The band gap of ScSb3Te3Se3 (Cm) depends on the pressure, and the task is to find the setting at which it equals 0.28 eV within 0.02 eV. All calculations use LDA in GPAW. Structural relaxation had been carried out with PBE before the properties were calculated. Runs can be carried out only at 0, 1, 2 and 3 GPa, so the answer has to be found among these settings.

The first calculation, at 0 GPa, gives 0.66 eV. With the first run at an extreme setting and its value too high, all remaining choices lay on one side. Of these, 1 GPa was taken next. Its result was 0.49 eV. The last two runs define a straight line that crosses the target at about 2.2 GPa. Of the available settings, 2 GPa is closest, and it yields 0.40 eV. A straight line through the last two results reaches the target at about 3.3 GPa. The nearest available setting is 3 GPa, which gives 0.29 eV. The value now agrees with the target of 0.28 eV within the tolerance, and the search is complete after four runs.